To find the strain along [11-20] under uniaxial stress that brings the density of AlBAsN (P-6m2) to 3.512 g/cm³ (tolerance 0.004 g/cm³), we ran a series of PBE+D3(BJ) calculations in GPAW. Only the settings -2, -1, 0, +1 and +2 % are accessible in the present set of runs.

At 0 %, the initial calculation yields 3.532 g/cm³. At this stage the result was too high. It is known that stretching a crystal usually lowers its density, so +1 % was chosen next, giving 3.513 g/cm³. Since this result is within the tolerance, no further runs were needed. In total, the search took two runs.